Using Elk 10.4.9 with WC, we calculate the band gap of 8 crystals with the zinc-blende structure one by one until one comes to 0.853 eV, within 0.060 eV. The crystal structures had been relaxed with PBE before these calculations.

The table below lists the mean atomic mass of each candidate, which is already known:

| candidate | mean atomic mass (u) |
|---|---|
| GePb | 139.91 |
| GaAs | 72.32 |
| LiCl | 21.20 |
| AlAs | 50.95 |
| TiTe | 87.73 |
| GaN | 41.87 |
| GaP | 50.35 |
| GaSb | 95.74 |

For crystals with the zinc-blende structure, earlier results link a higher mean atomic mass to a smaller band gap in most cases. Candidates are picked with this in mind. First, GaN: the result is 1.477 eV. This is too high, so the next candidate has a higher mean atomic mass: AlAs, with 50.95 u. It gives 1.388 eV. A straight line through the last two results puts the target at a mean atomic mass of about 105.53 u. Of the remaining candidates, GaSb comes nearest (95.74 u), and it gives 0.000 eV. The straight line through the last two results reaches the target at a mean atomic mass of about 68.21 u. Next is GaAs, whose mean atomic mass of 72.32 u is nearest, and the result is 0.000 eV. Status: no match found. The rule guiding the search, together with the results so far, puts the required mean atomic mass between 50.95 u and 72.32 u. None of the candidates not yet computed lies there. Closest result: AlAs, with 1.388 eV.